Which of 10 films with (100) faces has a density of states near the Fermi level of 0.91 states/eV per atom, within 0.02 states/eV per atom? This is answered by calculating the density of states near the Fermi level of one candidate at a time, with PBEsol in Quantum ESPRESSO 7.5.

Earlier calculations give the mean nearest-neighbour distance for every candidate, as shown in the following table.

```json
[
  {"candidate": "ZrSi(100)", "crystal structure": "Pnma", "film": "10.4 Å", "mean nearest-neighbour distance (Å)": 2.5582},
  {"candidate": "Nb2CN(100)", "crystal structure": "Imm2", "film": "7.6 Å", "mean nearest-neighbour distance (Å)": 2.0887},
  {"candidate": "NiB(100)", "crystal structure": "Cmcm", "film": "4.3 Å", "mean nearest-neighbour distance (Å)": 1.9123},
  {"candidate": "TiGaSb(100)", "crystal structure": "Fdd2", "film": "6.6 Å", "mean nearest-neighbour distance (Å)": 2.6655},
  {"candidate": "CaMnSi(100)", "crystal structure": "P4/nmm", "film": "3.9 Å", "mean nearest-neighbour distance (Å)": 2.5312},
  {"candidate": "Co2PtRe3B3(100)", "crystal structure": "–", "film": "8 Å, Pt at the surface", "mean nearest-neighbour distance (Å)": 2.1475},
  {"candidate": "W2Mo3(100)", "crystal structure": "C2/m", "film": "6.4 Å", "mean nearest-neighbour distance (Å)": 2.6006},
  {"candidate": "CaCoNiP2(100)", "crystal structure": "I-4m2", "film": "5.7 Å", "mean nearest-neighbour distance (Å)": 2.3125},
  {"candidate": "TiWSi2(100)", "crystal structure": "Imm2", "film": "9.3 Å", "mean nearest-neighbour distance (Å)": 2.5117},
  {"candidate": "NbVO4(100)", "crystal structure": "P-42_1m", "film": "4.7 Å", "mean nearest-neighbour distance (Å)": 1.8534}
]
```

Within films with (100) faces, previous results show a link between the two properties: a larger mean nearest-neighbour distance mostly means a higher density of states near the Fermi level. The next candidate is chosen with this in mind.

Co2PtRe3B3(100) is calculated first, with a result of 0.68 states/eV per atom. The last result is too low, so a crystal with a larger mean nearest-neighbour distance is next: TiWSi2(100), whose mean nearest-neighbour distance is 2.5117 Å. It gives 0.53 states/eV per atom. Contrary to the rule of thumb, TiWSi2(100) moved the result away from the target. The mean nearest-neighbour distance alone does not decide the outcome, and the search goes on. To bring the result up, the search picks a crystal with a larger mean nearest-neighbour distance: TiGaSb(100) (2.6655 Å). It gives 0.91 states/eV per atom. This crystal meets the target of 0.91 states/eV per atom, which ends the search.